**Selecting one of the crystals of the Cu3Au type by elastic constant C11**

The aim was to find, among 12 crystals of the Cu3Au type, one whose elastic constant C11 is 184 GPa to within 10 GPa. I used PW91 in SIESTA and calculated one candidate at a time. Earlier calculations give the volume per atom of all candidates, as listed below.

```
candidate  volume per atom (Å³)
Cu3Pt                    12.938
TaCo3                    11.956
LiPt3                    14.606
Ti3Au                    16.901
Ni3Si                    10.775
Mn3Si                    11.632
YIn3                     25.201
TaAg3                    17.957
AgPt3                    16.037
TaIr3                    15.100
TaRu3                    14.904
LuIn3                    24.528
```

I relied on a trend seen in earlier results for crystals of the Cu3Au type: where the volume per atom is larger, the elastic constant C11 mostly falls. The first candidate is YIn3, and its elastic constant C11 comes out as 85 GPa. Since the result is too low, the next candidate has a smaller volume per atom. I chose LuIn3 (24.528 Å³), which gives 83 GPa. The rule of thumb failed for LuIn3, whose result moved away from the target. The volume per atom is not the only factor, so I went on with the search. Since the result is too low, the next candidate has a smaller volume per atom. I chose TaAg3 (17.957 Å³), which gives 134 GPa. A straight line through the last two results puts the target at a volume per atom of about 11.515 Å³. Of the remaining candidates, Mn3Si comes closest (11.632 Å³), and it gives 189 GPa. The candidate Mn3Si gives 189 GPa and meets the target of 184 GPa, after four runs.